# Finding a minimum direct gap match among crystals that contain tin

Search across 10 crystals that contain tin. Target minimum direct gap: 1.18 eV ± 0.10 eV. Each candidate is run with MS2 in VASP 6.6.1. These calculations start from structures relaxed with PBE+D3(BJ).

Mean atomic mass, already available, per candidate:

```
candidate	structure	mean atomic mass (u)
GeSn2Se6	R-3	87.10
SnSeS	P6_3mc	76.58
TiSnI8	P2	118.18
SnSe2	CdI2 type	92.22
HfSnSeS3	P3m1	78.73
Sr2SnPbF8	P4mm	54.43
PtSnS4	C2/m	73.67
SnSeS	P3m1	76.58
Ba2SnPbF8	P4mm	62.71
ZrSnSeS3	P3m1	64.18
```

Earlier results for crystals that contain tin show that a higher mean atomic mass mostly comes with a smaller minimum direct gap. This guides the choice of candidate.

Starting point GeSn2Se6, result 0.72 eV. This lies below the target. A crystal with a lower mean atomic mass is tried next: SnSeS (P6_3mc), at 76.58 u. The result is 1.21 eV. This crystal is the one the search was looking for.